The task is to pick, from 13 crystals that contain yttrium, a crystal whose elastic constant C12 is 122.9 GPa, within 4.0 GPa. The elastic constant C12 is computed with MACE-MPA-0 in MACE 0.3.16, one candidate after another.

Earlier calculations give the formation energy for every candidate, listed below.

| candidate | formation energy (eV/atom) |
|---|---|
| YTiAl2O6 (P4/mmm) | −2.863 |
| La2YAl3O9 (P4/mmm) | −3.417 |
| YInN2 (R-3m) | −0.729 |
| LuYBiP (R3m) | −1.184 |
| Y2AlGa2N5 (R-3m) | −0.804 |
| YSb (rock salt) | −1.169 |
| YGa5 (P6/mmm) | −0.183 |
| YHf2TaO8 (I-4) | −3.509 |
| Lu4Y2O9 (R3) | −3.726 |
| Y4P2Se3 (P-6m2) | −1.326 |
| YGa3 (Cu3Au type) | −0.548 |
| YSc2N3 (P-3m1) | −1.842 |
| YGaO3 (cubic perovskite) | −2.581 |

Earlier results show that, for crystals that contain yttrium, those with a higher formation energy mostly have a lower elastic constant C12. The choice of candidates follows this.

I started with YGa3, whose elastic constant C12 comes out as 40.1 GPa. That falls short, so the next candidate is YTiAl2O6, with a lower formation energy of −2.863 eV/atom. Its result is 120.4 GPa. This crystal matches the target within tolerance, which ends the search.